For ThIr2Si2 (P4/nmm), the biaxial strain in the (001) plane is changed until the volume per atom is 17.890 Å³, within 0.040 Å³. All runs are done with r2SCAN in the unnamed code. Only the values -1.5, 0, +1.5 and +3 % can be sampled in the calculations.

The search begins at 0 %, which gives 17.328 Å³.

The value is too low at this point. We moved to +3 %, since stretching a crystal usually gives it more volume. The new value is 17.878 Å³. This is within the tolerance of the target. The search ends here.